For Pd2SiGe (Pmc2_1), the aim is a density of 8.42 g/cm³ within 0.02 g/cm³. The biaxial strain in the (001) plane is varied, and each setting is calculated with PBEsol in VASP. We were able to run the calculations at -3, -1.5, 0, +1.5 and +3 %, and at no other settings.

At −3 %, the starting point, the result is 8.77 g/cm³. With the value too high, the choice of the next setting follows from the fact that stretching a crystal usually lowers its density. Accordingly, −1.5 % is tried next, and it yields 8.67 g/cm³. The change was in the right direction but too small, so we go on to 0 % and obtain 8.57 g/cm³. Going further in the same direction, to +1.5 %, gives 8.43 g/cm³. The run at +1.5 % gives 8.43 g/cm³, which meets the target of 8.42 g/cm³. In total, four runs were needed.